The target is a lattice parameter a of 5.9758 Å for Ni2CuSn (F-43m), with a tolerance of 0.0050 Å. We vary the pressure and calculate each setting with PBE in VASP 6.6.1. The choice is limited to 0, 2, 4, 6 and 8 GPa. Runs at other settings are not possible.

Our starting point is 6 GPa, which gives 5.9297 Å. The result so far is too low, and pressure usually shortens the lattice parameters. On that basis the search continues with 4 GPa, which returns 5.9531 Å. A straight line through the last two runs reaches the target at about 2.1 GPa. The nearest available setting is 2 GPa, which gives 5.9780 Å. Since this is within the tolerance, we stop here.

For reference, every run is collected in the following table in the order it was carried out.

```
pressure (GPa),a (Å)
6,5.9297
4,5.9531
2,5.9780
```